Task: find which of 14 crystals that contain tin has a formation energy of −1.66 eV/atom within 0.10 eV/atom, calculating the formation energy with PBE in CP2K 2026.2 for one candidate at a time. Earlier calculations give the volume per atom of each candidate:

```
candidate      structure  volume per atom (Å³)
Ti4Ni4Si2GeSn         Pm                  14.4
CdSnPb4Te6         P-3m1                  34.1
SnSiO4              Ima2                  23.9
CaHfSnPbO6          Pmm2                  14.2
Sn2Se6C             C222                  35.7
Sr2ZrSnO6           C2/m                  14.2
WSnO5               Amm2                  14.5
Ge3SnSe2S2          Imm2                  23.9
Si7Ge2Sn             R3m                  22.4
SnPbTeS              R3m                  30.3
Ni4CuAgSn2          R-3m                  14.4
SnPb4Te5          I4/mmm                  35.0
Si4GeSn3             R3m                  26.5
LiSnTeSe             R3m                  25.7
```

Guide: for crystals that contain tin, earlier results show a higher formation energy mostly where the volume per atom is larger.

The first candidate is Si4GeSn3, with a formation energy of 0.19 eV/atom. Above the target, so a smaller volume per atom is needed: CaHfSnPbO6, at 14.2 Å³, gives −2.30 eV/atom. Too low, hence Si7Ge2Sn, with volume per atom 22.4 Å³, which is larger. It gives 0.08 eV/atom. By a straight line through the last two results, the target lies at a volume per atom of about 16.4 Å³, so WSnO5 (14.5 Å³) is next: −1.70 eV/atom. This matches −1.66 eV/atom within the tolerance, so this crystal is the one looked for.